The aim is to find, among 8 crystals that contain strontium, a crystal whose volume per atom is 22.3 Å³ to within 0.4 Å³. The volume per atom was computed with LDA in Quantum ESPRESSO, one candidate at a time. The table below lists the mean atomic mass of each candidate, which is already known.

```
candidate           mean atomic mass (u)
SrSi2 (P4_332)                     47.93
Sr2ZrHfS5O (Cm)                    62.13
Sr2MgSO6 (Fm-3m)                   32.76
Sr3MgO4 (Pm-3m)                    43.90
SrAu2Si2 (I4/mmm)                 107.55
SrHfS3 (P3m1)                      72.46
SrCaS2 (P4/mmm)                    47.95
Sr2CrMoO6 (P4/mmm)                 41.92
```

For crystals that contain strontium, earlier results indicate that the volume per atom is mostly larger where the mean atomic mass is higher. The choice of candidates follows this trend.

The first candidate is Sr2ZrHfS5O, whose volume per atom comes out as 20.7 Å³. The value lies below the target. A crystal with a higher mean atomic mass is therefore next: SrHfS3, whose mean atomic mass is 72.46 u. It gives 21.9 Å³. This crystal satisfies the target of 22.3 Å³, which ends the search.